This memo tracks a search: for Ba2SrHfTi2O9 (Cmmm), what biaxial strain in the (001) plane brings the band gap to 2.520 eV within 0.005 eV? Each run uses r2SCAN in GPAW. We can run the calculations at -2, -1, 0, +1 and +2 % and at no other settings.

Starting point: +2 %, which gives 2.457 eV. The starting run used an end-of-range setting, and the result undershot. Only one side is left to try, so +1 % comes next, with a result of 2.517 eV. This one is within tolerance. +1 % gives 2.517 eV against a target of 2.520 eV, found in two runs.